# The share of Te replaced by Se at which Mg5HgTe5S (Cm) reaches a chosen density

Problem: find the share of Te replaced by Se for which the density of Mg5HgTe5S (Cm) is 4.08 g/cm³, within 0.02 g/cm³. Method: calculations with MACE-MPA-0, carried out in MACE 0.3.16. Only the settings 0, 40, 60, 80 and 100 % are available for the runs, so the answer has to be one of these.

Starting at 0 %, we obtain 4.16 g/cm³. Next comes 60 %, which gives 3.99 g/cm³. It is chosen because the first run, made at the extreme setting, gave a value that was too high, so only settings on the opposite side are left to try.

From a straight line through the two latest points, the target should be near 28 %. At 40 %, the nearest possible setting, we get 4.07 g/cm³. The search is therefore complete after three runs, with the result within the tolerance.